# Finding a target minimum direct gap among crystals of space group Pm

Which of 14 crystals of space group Pm has a minimum direct gap of 2.89 eV, within 0.10 eV? This is answered by calculating the minimum direct gap of one candidate at a time, with GLLB-SC in GPAW 26.7.0. The calculations use structures that had first been relaxed with PBEsol. The following table shows the mean atomic mass of all candidates, known in advance.

```
candidate    mean atomic mass (u)
ZrHfTi2S8                    51.8
Si7SnC8                      25.7
Al3InAs4                     61.9
WSnO5                        54.6
Al3InN4                      31.5
MgZn3S4                      43.6
YAl2Ga4InN8                  40.5
ZrSi5N8                      24.6
Mg2Zn2Te3Se                  80.1
Ge5SnSe6                     79.6
Si5SnC6                      27.6
Ga3AlN4                      36.5
Cd6HgPbSe8                  107.1
Mg2ZnCdO4                    36.3
```

Within crystals of space group Pm, previous results show an opposite trend between the two properties: as the mean atomic mass increases, the minimum direct gap mostly decreases. The next candidate is chosen with this in mind.

For the first candidate, Ge5SnSe6, the calculation gives 0.29 eV. Too low, so the next choice is Si5SnC6, whose mean atomic mass is lower (27.6 u). The result is 2.13 eV. That is below the target. The next candidate therefore has a lower mean atomic mass: ZrSi5N8, at 24.6 u, which gives 4.80 eV. That is above the target. The next candidate therefore has a higher mean atomic mass: Si7SnC8, at 25.7 u, which gives 2.84 eV. The search stops here, since this crystal is the one that was looked for.